### Matching a target uniaxial stress in TiSnPb2O6 (Fm-3m) by varying the strain along [110] under uniaxial stress

The strain along [110] under uniaxial stress is sought at which the uniaxial stress of TiSnPb2O6 (Fm-3m) reaches -0.862 GPa, within 0.300 GPa. This is answered by calculations with MACE-MPA-0 in MACE 0.3.16. Available settings: -2, -1, +1 and +2 %. No other settings can be run.

The search is started at +2 %. The result is 2.275 GPa.

The present value is too high. The side to search is set by a known relation: more stretching needs more tensile stress. Accordingly +1 % is used. It yields 0.547 GPa.

The direction was right, but the step was too short. The next run is made at -1 %. The result is -0.948 GPa.

The target of -0.862 GPa is therefore reached within the tolerance. The search stops here.